## Identification of a crystal with a target band gap among crystals of space group R-3

Among 11 crystals of space group R-3, the one with a band gap of 5.4 eV, within 0.2 eV, was sought. The band gap was calculated for one candidate at a time at the r2SCAN+D3(BJ) level with the unnamed code. For each candidate, the formation energy obtained in earlier calculations is summarized in the table below.

```
candidate,formation energy (eV/atom)
NaTaO3,-2.8891
La2MgHfO6,-3.6657
ZnGeSe3,-0.3237
HfZnF6,-3.5049
HfZnO3,-2.8452
GaInO3,-1.9706
InGeTe3,-0.2687
ZnGeO3,-1.7940
SiBiTe3,-0.2214
SiSbTe3,-0.1366
CdPSe3,-0.4161
```

Candidates were selected with the help of earlier results for crystals of space group R-3, which show that a higher formation energy mostly coincides with a smaller band gap.

Initially, HfZnF6 was calculated, and its band gap was found to be 6.9 eV. Since the value exceeded the target, HfZnO3, with a higher formation energy of −2.8452 eV/atom, was calculated next, yielding 4.7 eV. A straight line through the last two results put the target at a formation energy of about −3.0551 eV/atom. Of the candidates left, NaTaO3 came nearest, at −2.8891 eV/atom, and gave 5.3 eV. A value of 5.3 eV was found for NaTaO3, which meets the target. The search thus required three runs.